Search over biaxial strain in the (001) plane for a target density of Ti6AlNi (Pm-3)

To find out which biaxial strain in the (001) plane brought the density of Ti6AlNi (Pm-3) to 5.11 g/cm³ (within 0.01 g/cm³), I did a series of calculations in UPET 0.3.1 with PET-OMAD-S. The calculations could only be run at -1, -0.5, 0, +0.5 and +1 %.

The starting point was 0 %, and the run there gave 5.09 g/cm³. The result so far was too low, and stretching a crystal usually lowers its density. That pointed to -0.5 % as the next setting, which gave 5.12 g/cm³. That matched the target of 5.11 g/cm³ within the tolerance, so I stopped.